Among 11 crystals that contain oxygen, one is sought whose effective electron mass equals 0.19 mₑ to within 0.03 mₑ. Calculations with RPBE+U in VASP 6.6.1 are made for a single candidate at a time. Note on method: the structures were relaxed with PBE ahead of, and independently of, the calculations reported here.

Earlier calculations give the following values of band gap for the candidates.

```
candidate       structure  band gap (eV)
Zn3Al2GaTl3O12         Cm            0.9
Na3VO4              I-42m            4.3
LaGd3O6              P3m1            3.9
GdScO3               P3m1            3.6
Na3BiO4             I-42m            1.6
ZnSnO2               P3m1            0.6
Sr2ZrTiO6          P4/mcc            2.9
Na3PO4              I-42m            4.1
Gd2O3               P-3m1            3.9
Sc2O3               P-3m1            3.5
Zn3AlGa2Tl3O12         Cm            0.8
```

Earlier results for crystals that contain oxygen show that those with a larger band gap mostly have a larger effective electron mass, and this guides the choice of candidates. Na3BiO4 is taken first, and its effective electron mass is 0.57 mₑ. This is too high, so a crystal with a smaller band gap comes next: Zn3AlGa2Tl3O12, whose band gap is 0.8 eV. It gives 0.18 mₑ. This is the crystal that was sought, and the search ends here.